### Finding the biaxial strain in the (001) plane that gives SnO2 (rutile) a chosen elastic constant C11

The task is to find the biaxial strain in the (001) plane that brings the elastic constant C11 of SnO2 (rutile) to 255.5 GPa, within 2.0 GPa. Each run is a PBEsol calculation in Quantum ESPRESSO. Runs are available only at -3, -2, -1 and 0 %.

We begin at -3 %. The result is 268.3 GPa. The first run used an extreme setting. Its value is too high. Only settings on one side remain. The next run uses -1 %. It gives 244.1 GPa.

Fitting a straight line to the last two runs gives about -1.9 %. So the next run is at -2 %. It gives 256.6 GPa. That result is close enough to the target of 255.5 GPa. The search stops here.

For reference, the next table gathers all of these runs in the order in which they were done.

```
strain (%)  C11 (GPa)
-3              268.3
-1              244.1
-2              256.6
```